The ionisation energy of films that contain selenium and the search for a set value

Goal: an ionisation energy of 5.65 eV, within 0.07 eV. Candidates: 15 films that contain selenium. Method: WC in GPAW, one candidate per run. These calculations start from structures relaxed with PBEsol. We already know the band gap of every candidate from earlier calculations. Here they are.

| candidate | crystal structure | film | band gap (eV) |
|---|---|---|---|
| MgCdSeS(11-20) | P3m1 | 16.7 Å | 2.0 |
| Cd3Se2S(010) | Imm2 | 19.1 Å | 1.0 |
| MgCd2HgSe4(010) | Cm | 10.7 Å | 1.3 |
| InCuSe2(110) | I-42d | 4.1 Å | 1.4 |
| Sb4Te3Se3(010) | C2/m | 4.2 Å | 1.3 |
| Hg2TeSe(110) | – | 9 Å, Te at the surface | 0.5 |
| Sn2Pb3Te3Se2(010) | Imm2 | 12.5 Å | 0.5 |
| Pb2SeS(110) | P4/mmm | 6.0 Å | 1.3 |
| MgZnSe2(11-20) | R3m | 12.2 Å | 2.1 |
| HgSe(110) | – | 9 Å, Se at the surface | 0.6 |
| ZnSe(10-10) | wurtzite | 3.4 Å | 2.5 |
| Na3PSeS3(001) | – | 14 Å, Se at the surface | 2.1 |
| Bi2Se3(100) | Pnma | 5.8 Å | 0.9 |
| Y6Sc3Al3Se4O14(11-20) | – | 8 Å, Se at the surface | 2.5 |
| PbSe(001) | – | 9 Å, Pb at the surface | 0.6 |

For films that contain selenium, a larger band gap mostly means a higher ionisation energy. We use this to choose the next candidate.

The first candidate is Pb2SeS(110). Its ionisation energy comes out at 4.38 eV. Too low. We move to a larger band gap and pick ZnSe(10-10), whose band gap is 2.5 eV. This gives 5.69 eV. This crystal meets the target of 5.65 eV. The search ends after two runs.